Picking a crystal by its volume per atom from crystals that contain mercury

Task: among 11 crystals that contain mercury, find one with a volume per atom of 10.28 Å³ ± 0.50 Å³. Each candidate is calculated separately with r2SCAN in the unnamed code.

The table gives the known mean atomic mass of every candidate.

\begin{tabular}{lrr}
\hline
candidate & structure & mean atomic mass (u) \\
\hline
HgP4 & P2\_1/c & 64.9 \\
ZnCdHg4Se6 & Cm & 121.2 \\
NaGdInHg & P4/nmm & 123.9 \\
HgSnPb2 & Cm & 183.4 \\
Mg2CdHg2Te5 & I-4m2 & 120.0 \\
Zn4HgTe2Se3 & R3m & 95.4 \\
Ni3HgO4 & Pm-3n & 55.1 \\
Hg3TeSeS & Imm2 & 140.1 \\
Cu2HgSiSeS3 & Cm & 66.4 \\
GaHgTeSe & P4/mmm & 119.2 \\
HgZnTe2 & R3m & 130.3 \\
\hline
\end{tabular}

Among crystals that contain mercury, a higher mean atomic mass has mostly gone with a larger volume per atom in earlier results, and the search uses this.

First run: Zn4HgTe2Se3, giving 26.21 Å³. Above the target. Next is HgP4, whose mean atomic mass is lower at 64.9 u, with a result of 21.73 Å³. The result is above the target. We move to a lower mean atomic mass and take Ni3HgO4 (55.1 u), which gives 10.23 Å³. The crystal fits the target 10.28 Å³. The search is finished.